Finding the pressure that gives ZnCu2GeSe4 (I-42m) its target minimum direct gap

The question for ZnCu2GeSe4 (I-42m) is at which pressure its minimum direct gap reaches 0.440 eV, within 0.010 eV. We are answering it with mBJ calculations in VASP. The crystal structures were relaxed beforehand with PBE. The available settings are 0, 2, 4 and 6 GPa, and nothing in between can be run.

The first run, at 0 GPa, gives 0.258 eV. A value that is too low from the very end of the range narrows things down to one side. Our next run therefore used 4 GPa, and it returned 0.444 eV. This meets the target of 0.440 eV within the tolerance, and the search is finished. An interpolation between the runs puts the setting for exactly 0.440 eV at about 3.91 GPa.